# Searching films with (010) faces for a target net spin moment per atom

We search 8 films with (010) faces for a net spin moment per atom of 1.8 μB within 0.1 μB, computing one candidate at a time with AM05 in SIESTA 5.4.2. Before these calculations, another method, PBEsol, relaxed the structures. The table below lists the density of states near the Fermi level of each candidate, taken from earlier calculations.

| candidate | crystal structure | film | DOS within 0.2 eV of the Fermi level (states/eV per atom) |
|---|---|---|---|
| Mn2AsP(010) | Pmc2_1 | 17.7 Å | 0.603 |
| Fe2Co(010) | Fmmm | 7.9 Å | 0.935 |
| Zr2VCN2(010) | Imm2 | 6.7 Å | 0.336 |
| CoNi2Si3(010) | – | 10 Å, Co at the surface | 0.425 |
| FeCo(010) | P2_1/m | 5.9 Å | 0.980 |
| TiVO4(010) | Cmmm | 13.0 Å | 0.386 |
| HfTaCrN3(010) | Imm2 | 8.7 Å | 0.287 |
| Fe5Ni(010) | Cmmm | 7.8 Å | 1.073 |

Past results for films with (010) faces guide the search. In these crystals a higher density of states near the Fermi level mostly means a larger net spin moment per atom.

For TiVO4(010), the first candidate, you obtain 0.2 μB. To raise the value, you take Fe2Co(010), with a higher density of states near the Fermi level (0.935 states/eV per atom), and obtain 2.3 μB. To bring the value down, you take Mn2AsP(010), with a lower density of states near the Fermi level (0.603 states/eV per atom), and obtain 0.8 μB. After three runs, the search stops. The results and the search rule put the density of states near the Fermi level of the wanted crystal between 0.603 states/eV per atom and 0.935 states/eV per atom. No untried candidate falls in this window, so the search returns no crystal. Of all results, Fe2Co(010) comes closest, with 2.3 μB.